# WTeSe (P6_3mc): setting the mean nearest-neighbour distance through the choice of biaxial strain in the (0001) plane

The question is at which biaxial strain in the (0001) plane the mean nearest-neighbour distance of WTeSe (P6_3mc) reaches 2.5973 Å, within 0.0010 Å. I approached it with r2SCAN+D3(BJ) calculations in the unnamed plane-wave code. It should be said that the calculations are restricted to -1.5, -0.75, 0, +0.75 and +1.5 %.

At -0.75 %, the calculation gives 2.5942 Å. At this point the result is too low. It is known that stretching a crystal usually moves its atoms apart, so the search moves to +0.75 %. This gives 2.6043 Å.

Drawing a straight line through the two most recent points puts the target near -0.29 %, so the next run is at 0 %, the closest setting available, and it yields 2.5991 Å. Neither -0.75 % nor 0 % gives a result within the tolerance, although the target of 2.5973 Å lies between their results and the two are neighbouring settings. The search therefore ends with no match. The better of the two is 0 %, at 2.5991 Å, and a straight line between the results would meet the target near -0.28 %.